There are 11 crystals that contain oxygen to choose from. We want a density of 6.0 g/cm³, with a tolerance of 0.1 g/cm³. MACE 0.3.16 computes one candidate at a time with MACE-MPA-0+D3(BJ).

For every candidate, the mean atomic mass is already known. It is listed below.

| candidate | structure | mean atomic mass (u) |
|---|---|---|
| Ba3Hf2SnO9 | P4/mmm | 68.78 |
| Lu2Si2O7 | C2/m | 47.10 |
| NaCNO | R3m | 16.25 |
| SnO2 | Pbcn | 50.24 |
| ZrHfTi2O8 | P1 | 41.12 |
| MgHgO2 | P3m1 | 64.22 |
| MgHfO3 | P4mm | 50.16 |
| BaLi2Ta2O7 | I4/mmm | 52.09 |
| MgZn2CdO4 | R3m | 41.43 |
| HfGe2SnO8 | I-4 | 47.54 |
| KNaNbBiO6 | F-43m | 46.00 |

Earlier results for crystals that contain oxygen show a pattern. Those with a higher mean atomic mass mostly have a higher density. This guides the choice.

1. The search begins with SnO2. It gives 6.9 g/cm³.
2. The value is too high. We choose MgZn2CdO4, whose mean atomic mass is lower, at 41.43 u. It returns 5.3 g/cm³.
3. A straight line through the last two results puts the target at a mean atomic mass of about 45.28 u. Among those left, KNaNbBiO6 comes nearest, at 46.00 u. It gives 5.5 g/cm³.
4. This is too low. So a crystal with a higher mean atomic mass comes next. That is MgHfO3, with a mean atomic mass of 50.16 u. It gives 6.0 g/cm³.

This crystal is the one we were looking for. The search ends.